## A search for a set lattice parameter a across crystals of space group P3m1

Goal: pick, from 11 crystals of space group P3m1, a crystal with a lattice parameter a of 4.18 Å within 0.03 Å. The lattice parameter a comes from PBE+D3 runs in SIESTA, one candidate at a time. Below, the table shows the mean atomic mass already available for all candidates.

```
candidate   mean atomic mass (u)
AlIn2Sb3                     104
ZnPbTe2                      132
In4Se3S                       91
NaPTeSe                       65
Ga4Se3S                       68
ZnCd5Se4S2                    84
Cd5SnSe4S2                    88
HgCdSe2                      118
Al4Se3S                       47
MgZn3Se2S2                    55
GaInN2                        53
```

For crystals of space group P3m1, earlier results link a higher mean atomic mass to a larger lattice parameter a in most cases, and the search follows this trend. The first calculation, for AlIn2Sb3, returns a lattice parameter a of 4.57 Å. Above target. Next comes Ga4Se3S, with a lower mean atomic mass (68 u), and the result is 3.78 Å. Too low. The next choice is Cd5SnSe4S2, with a higher mean atomic mass of 88 u, and it returns 4.26 Å. The straight line through the two latest results hits the target near a mean atomic mass of 85 u. ZnCd5Se4S2, at 84 u, is the nearest remaining choice and returns 4.19 Å. That result matches the target within the tolerance, and this crystal is the one the search looks for.